Which of the crystals of space group Pm that contain nitrogen reaches a given band gap

Among 10 crystals of space group Pm that contain nitrogen, the search looks for one with a band gap of 1.79 eV (within 0.10 eV). Each candidate is calculated separately with PBE in the unnamed plane-wave code. Previous calculations provide the mean nearest-neighbour distance of each candidate. They are summarised in the table below.

| candidate | mean nearest-neighbour distance (Å) |
|---|---|
| ZrTa2CN2 | 2.12 |
| Hf4GeSnN8 | 2.01 |
| Si3Ge3N8 | 1.77 |
| Hf5GeN8 | 2.01 |
| ZrSi5N8 | 1.76 |
| Ga2In2As3N | 2.33 |
| HfGeSn4N8 | 2.00 |
| AlGaPN | 2.06 |
| Sc2GaBN4 | 1.81 |
| YGa3N4 | 1.99 |

Among crystals of space group Pm that contain nitrogen, earlier results suggest that the band gap mostly falls as the mean nearest-neighbour distance rises. The search uses this to choose the next candidate. The search starts with Si3Ge3N8, whose band gap turns out to be 3.05 eV. The last result is too high, so a crystal with a larger mean nearest-neighbour distance is next: YGa3N4, whose mean nearest-neighbour distance is 1.99 Å. It gives 1.16 eV. The last result is too low, so a crystal with a smaller mean nearest-neighbour distance is next: Sc2GaBN4, whose mean nearest-neighbour distance is 1.81 Å. It gives 1.79 eV. This is the crystal that was looked for, found after three runs.